Which biaxial strain in the (0001) plane gives BaTiO3 (R3m) a minimum direct gap of 2.84 eV, within 0.03 eV? We address this with LDA calculations in Quantum ESPRESSO 7.5. The crystal structures were relaxed beforehand with PBE. Calculations are available only at -3, -1.5, 0, +1.5 and +3 %.

Our first run uses 0 % and returns 2.99 eV. The result lies above the target. A second run at +3 % is needed to find the direction. It yields 3.21 eV.

We draw a straight line through the last two results. It reaches the target at about -2.0 %. At -1.5 %, the nearest option, we obtain 2.82 eV. It matches 2.84 eV within the tolerance. The search ends after three runs.